Screening point defects in crystals that contain germanium for a target maximum gap near the Fermi level

Which of 10 point defects in crystals that contain germanium has a maximum gap near the Fermi level of 3.26 eV, within 0.10 eV? To find out, the maximum gap near the Fermi level is calculated with PBEsol in the unnamed code, one candidate at a time. For every candidate, the distance to the site's neighbours is known from previous calculations, as the following table shows.

```
candidate	crystal structure	defect	mean distance to neighbours (Å)
Si7Ge3	Imm2	16.7% As	2.45
Si3Ge5Sn2	C2	Sb-doped, cell of 30 atoms	2.65
Si3GeO8	Immm	Al-doped, cell of 48 atoms	1.86
GeSe	–	25% Tl, sheet	2.86
Si9Ge	Cm	5.56% B	2.05
Sr3GeO5	P-43m	Al-doped, cell of 36 atoms	1.77
CaGe2O5	P-1	Ga-doped, cell of 32 atoms	1.98
Sr2TiGeO6	Fm-3m	Cl-doped, cell of 40 atoms	2.26
Mg2SiGeN4	Pc	Ga-doped, cell of 32 atoms	1.92
Hg2SiGeP4	I-4	Te-doped, cell of 40 atoms	2.75
```

For point defects in crystals that contain germanium, previous calculations show that those with a larger distance to the site's neighbours usually have a smaller maximum gap near the Fermi level, and the search makes use of this trend. First in line is Ga-doped CaGe2O5, with a calculated maximum gap near the Fermi level of 2.77 eV. The value lies below the target. A smaller distance to the site's neighbours is needed, and Al-doped Si3GeO8, with 1.86 Å, gives 4.08 eV. A straight line through the last two results puts the target at a distance to the site's neighbours of about 1.94 Å. Of the crystals left, Ga-doped Mg2SiGeN4 comes closest with 1.92 Å, and it gives 3.15 eV. After three runs, the search ends without a match. Judging by the results gathered so far and the rule that steered the search, the crystal we are looking for should have its distance to the site's neighbours somewhere between 1.86 Å and 1.92 Å, yet none of the candidates still untried falls in that window. The nearest result came from Ga-doped Mg2SiGeN4, at 3.15 eV.